Search among crystals that contain magnesium for a given density

One candidate at a time, PBEsol calculations in VASP are used to find which of 10 crystals that contain magnesium reaches a density of 3.22 g/cm³, to within 0.10 g/cm³. The candidates are listed with their known mean atomic masses:

| candidate | mean atomic mass (u) |
|---|---|
| K8MgZn7F24 (P-1) | 31.27 |
| MgS (P6_3mc) | 28.18 |
| MgSc2Se4 (spinel) | 61.44 |
| CaMgF4 (F-43m) | 23.40 |
| MgI2 (fluorite) | 92.70 |
| Mg3ZnS4 (P4mm) | 33.32 |
| MgBe3 (Fm-3m) | 12.84 |
| MgS (R-3m) | 28.18 |
| Mg9Bi2Sb4 (C2/m) | 74.92 |
| MgAs2C (P-4m2) | 46.54 |

Earlier results for crystals that contain magnesium show that those with a higher mean atomic mass mostly have a higher density. This trend, which holds for crystals that contain magnesium, was used to guide the choice.

First run, MgSc2Se4: density 4.18 g/cm³.

The value exceeds the target. A lower mean atomic mass is chosen, that of Mg3ZnS4 (33.32 u), giving 3.26 g/cm³.

This matches the target within the tolerance, and the search ends with this crystal.